### Which of the crystals that contain phosphorus has the wanted density

We search 14 crystals that contain phosphorus for a density of 2.451 g/cm³, allowing 0.400 g/cm³. The candidates are calculated one after another with PBE, using VASP.

The following table gives the known mean atomic mass for each candidate.

| candidate | structure | mean atomic mass (u) |
|---|---|---|
| Sc2BP3 | P6/mmm | 32 |
| Al4BSbP2 | I-42m | 38 |
| B4Bi3P | I-42m | 88 |
| WP | CsCl type | 107 |
| LiP4Te3 | Pm-3m | 64 |
| GaP2 | P6/mmm | 44 |
| K3RuP | Pm-3m | 50 |
| Li3SiP2 | R-3m | 18 |
| Ge4P | P4/mmm | 64 |
| Ta3P2 | Fmmm | 121 |
| Sb3P2 | R-3m | 85 |
| AlP | wurtzite | 29 |
| Si2P | Pa-3 | 29 |
| Li2ZrP2 | I4/mmm | 33 |

In crystals that contain phosphorus, as earlier results show, the density is mostly higher where the mean atomic mass is higher. This points to which candidate to take.

Our first choice is Li3SiP2, and its density is 1.309 g/cm³. Since the value is too low, we choose AlP, whose mean atomic mass is higher, at 29 u. Its result is 2.305 g/cm³. Its value matches the target of 2.451 g/cm³ within the tolerance, and the search stops after two runs.